We want to find the shear strain between [100] and [001] at which MgZn2Te3 (P-4m2) has a minimum direct gap of 2.27 eV, give or take 0.01 eV. To get there we run GLLB-SC calculations in GPAW 26.7.0. The crystal structures were relaxed beforehand with PBEsol, and these calculations start from those structures. The list of possible settings is short: 0, +2.25, +4.5 and +6.75 %. Nothing outside that list can be run.

A first run at 0 % gives 2.56 eV. Since the first run sat at one end of the range and its value was already too high, there is only one direction left to go. So we move to +2.25 %, which gives 2.49 eV. Closer, but not there yet. Going further, to +4.5 %, gives 2.39 eV. A straight line through the last two runs reaches the target at about +7.2 %. The nearest setting we can use is +6.75 %, and it gives 2.28 eV. That is within the tolerance of the target, so the search ends here.

To keep track, this is the full list of runs, in the order they were done.

| strain (%) | minimum direct gap (eV) |
|---|---|
| 0 | 2.56 |
| 2.25 | 2.49 |
| 4.5 | 2.39 |
| 6.75 | 2.28 |